One candidate at a time, r2SCAN+D3(BJ)-ATM calculations in the unnamed code are used to find which of 11 crystals that contain tantalum reaches a formation energy of -2.02 eV/atom, to within 0.10 eV/atom. The table below lists the volume per atom for each candidate, as obtained in earlier calculations.

| candidate | structure | volume per atom (Å³) |
|---|---|---|
| TaWMo2As4 | Pmm2 | 16.3 |
| TaC | P6_3/mmc | 13.0 |
| TaIrO4 | P2_1/c | 10.2 |
| Li2TaNbO6 | R-3 | 10.5 |
| K3Ta2NbSe9 | P4/mmm | 26.0 |
| TaReTeS3 | P3m1 | 19.8 |
| SrTa2O6 | P-31m | 14.3 |
| YTaO4 | P2_1 | 11.8 |
| LiTaTeO6 | Imma | 14.8 |
| Ca2ScTaO6 | Fm-3m | 12.7 |
| KLiTa2O6 | R3 | 12.2 |

The selection was guided by earlier results for crystals that contain tantalum, according to which those with a larger volume per atom mostly have a higher formation energy.

First run, Ca2ScTaO6: formation energy -3.40 eV/atom.

The value falls short of the target. A larger volume per atom is chosen, that of TaWMo2As4 (16.3 Å³), giving -0.28 eV/atom.

From a straight line through the latest two points, a volume per atom of about 14.3 Å³ is expected. SrTa2O6 (14.3 Å³) is calculated next: -3.28 eV/atom.

A straight line through the last two results puts the target at a volume per atom of about 15.1 Å³. Of those left, LiTaTeO6 comes nearest (14.8 Å³) and gives -2.01 eV/atom.

This result meets the target of -2.02 eV/atom, so the crystal sought has been found, after four runs.